Selection of crystals of space group I-4 with a given formation energy

Which of 15 crystals of space group I-4 has a formation energy of −0.7767 eV/atom, within 0.1000 eV/atom? The formation energy is calculated with PBEsol in VASP, one candidate at a time. The table below lists the volume per atom of each candidate from earlier calculations.

```json
[
  {"candidate": "LiLaW2S8", "volume per atom (Å³)": 23.1},
  {"candidate": "Zr2HfSiO8", "volume per atom (Å³)": 10.6},
  {"candidate": "RbLaAu4O8", "volume per atom (Å³)": 14.3},
  {"candidate": "InAg2BSe4", "volume per atom (Å³)": 22.8},
  {"candidate": "CsLaAu4O8", "volume per atom (Å³)": 14.8},
  {"candidate": "Mg2SiGeAs4", "volume per atom (Å³)": 24.0},
  {"candidate": "KLaAu4O8", "volume per atom (Å³)": 14.0},
  {"candidate": "Ca2SiSnP4", "volume per atom (Å³)": 23.2},
  {"candidate": "Cd4TeSeS2", "volume per atom (Å³)": 27.8},
  {"candidate": "GaInB2N4", "volume per atom (Å³)": 8.9},
  {"candidate": "LiZnPS4", "volume per atom (Å³)": 20.8},
  {"candidate": "ZrHfSi2O8", "volume per atom (Å³)": 9.7},
  {"candidate": "BaCdW2O8", "volume per atom (Å³)": 14.5},
  {"candidate": "CaAl2S4", "volume per atom (Å³)": 22.0},
  {"candidate": "Ga5Sb4N", "volume per atom (Å³)": 23.9}
]
```

The choice is guided by earlier results for crystals of space group I-4, in which a larger volume per atom mostly coincides with a higher formation energy.

For the first candidate, BaCdW2O8, the formation energy comes out as −2.2190 eV/atom. The value is too low, so we turn to LiLaW2S8, whose volume per atom is larger at 23.1 Å³. Its result is −0.7816 eV/atom. With a result inside the tolerance, this is the crystal sought, found after two runs.